At which biaxial strain in the (11-20) plane does the Young's modulus of NaTaN2 (R-3m) reach 274 GPa, within 2 GPa? PBEsol calculations in Quantum ESPRESSO answer this. Calculations are available only at -2.4, -1.6, -0.8 and 0 %.

Starting at -0.8 %, the run gives 260 GPa.

Below target, direction unknown: a run at -1.6 % gives 273 GPa.

With this run the target of 274 GPa is reached within the tolerance, after two runs in all.